Using UPET 0.3.1 with PET-OMAD-S, we determined which biaxial strain in the (001) plane brings the volume per atom of YNiBi (half-Heusler) to 21.25 Å³, allowing a deviation of 0.10 Å³. Runs are available at -3, -1.5, 0, +1.5 and +3 % and at no other settings.

A calculation at 0 % gives a value of 21.75 Å³. The current value is too high. As stretching a crystal usually gives it more volume, the appropriate next setting is -1.5 %, and this yields 21.26 Å³. This lies within the tolerance, and the search ends here.